## Crystals of space group R3m that contain carbon with a target Fermi velocity: a computational search

The aim is to find, among 11 crystals of space group R3m that contain carbon, a crystal whose Fermi velocity equals 2.551 ×10⁵ m/s to within 0.200 ×10⁵ m/s. Candidates are evaluated successively by PBE calculations with CP2K 2026.2. The crystal structures were relaxed beforehand with r2SCAN.

The table below lists the previously known mean atomic mass of each candidate.

| candidate | mean atomic mass (u) |
|---|---|
| VMoC2 | 42.7 |
| TiTaC | 80.3 |
| HfTiCN | 63.1 |
| TiSiC2 | 25.0 |
| MoGeC2 | 48.2 |
| TiNbC | 50.9 |
| HfVCN | 63.9 |
| MoSiC2 | 37.0 |
| ZrHfCN | 73.9 |
| HfTaCN | 96.4 |
| TaMoC2 | 75.2 |

Within crystals of space group R3m that contain carbon, a higher mean atomic mass has mostly been found together with a higher Fermi velocity in previous results, and this observation informs which candidate is examined next. The initial candidate, HfVCN, returns a Fermi velocity of 3.940 ×10⁵ m/s. This result is too high, so a crystal with a lower mean atomic mass is chosen next: TiNbC, with a mean atomic mass of 50.9 u. It gives 3.270 ×10⁵ m/s. A straight line through the last two results places the target at a mean atomic mass of about 36.9 u. Among the remaining candidates, MoSiC2 (37.0 u) comes closest and gives 3.056 ×10⁵ m/s. With the result too high, TiSiC2 is selected for its lower mean atomic mass (25.0 u). Its calculated value is 1.799 ×10⁵ m/s. Based on the results obtained so far and the rule guiding the search, the desired crystal would be expected to have a mean atomic mass between 25.0 u and 37.0 u. None of the remaining candidates falls within this interval, so the search concludes without a match after four runs. The closest result was that of MoSiC2, at 3.056 ×10⁵ m/s.